The task is to find the strain along [11-20] under uniaxial stress at which ZnS (wurtzite) has a phonon-limited electron mobility at 300 K across the stress of 429.71 cm²/(V s), within 2.00 cm²/(V s). I use r2SCAN in VASP 6.6.1 for the calculations. For the mobility, the bands were fitted to HSE06 in VASP, and the electron–phonon couplings come from a GGA in Quantum ESPRESSO. You can choose among -1.2, 0, +1.2 and +2.4 %, since these are the settings at which runs can be done.

I start at 0 % and get 444.09 cm²/(V s). This is too high, and one run does not tell me which way to go. So I make a second run at -1.2 %, which gives 450.18 cm²/(V s).

By a straight line through the two most recent points, the target lies at about +2.8 %. At +2.4 %, the closest setting I can use, I get 417.98 cm²/(V s). I fit a straight line to the last two runs and read off about +1.1 %. The run at +1.2 %, the nearest available setting, gives 430.55 cm²/(V s). That is within the tolerance, which ends the search.